Finding the biaxial strain in the (100) plane that gives Ba3Al2Si2 (Immm) a chosen strain normal to the plane

Calculations with PET-OMAD-S in UPET are used to find the biaxial strain in the (100) plane at which the strain normal to the plane of Ba3Al2Si2 (Immm) comes to -1.009 %, within 0.100 %. For this question the available settings are -3, -1.5, +1.5 and +3 %. No other values can be computed.

The first run, at -3 %, gives 1.400 %. Here the value is too high, and a crystal that is stretched in a plane usually gets thinner across it. This points to -1.5 % as the next setting, which yields 0.597 %. The last two results, joined by a straight line, reach the target at about +1.5 %. A run at +1.5 %, the nearest setting, gives -0.391 %. A straight line through the last two runs reaches the target at about +3.4 %. The nearest available setting is +3 %, which gives -1.048 %. This is within the tolerance of the target, so the search ends after four runs.

The following table records each of these runs in sequence, from the first to the last.

```
strain (%),normal strain (%)
-3,1.400
-1.5,0.597
1.5,-0.391
3,-1.048
```